Among 8 crystals that contain antimony, we seek one with an electronic permittivity of 9.00 ± 0.20, computing candidates in turn with r2SCAN using the unnamed code. Previously calculated minimum direct gaps of the candidates are given below.

```
candidate     structure  minimum direct gap (eV)
NbSbO4           P2_1/c                    2.565
HfRhSb     half-Heusler                    1.945
NbAl2SbO8            Cm                    3.970
MgSb2O6            C2/m                    2.125
Al3SbAs2          I-4m2                    1.621
SrSb2O6           P-31m                    4.022
PbSb2O6           P-31m                    2.997
Ag3SbS3             R3c                    1.742
```

Earlier results for crystals that contain antimony show that a larger minimum direct gap mostly goes with a lower electronic permittivity, which guides the choice.

We start with PbSb2O6, whose electronic permittivity comes out as 4.08.

The result falls short of the target. Next is Ag3SbS3, with a smaller minimum direct gap of 1.742 eV, which yields 7.94.

Since the value lies below the target, we turn to Al3SbAs2, whose minimum direct gap is smaller at 1.621 eV. It gives 9.02.

This crystal fulfils the requirement, and the search is complete after three runs.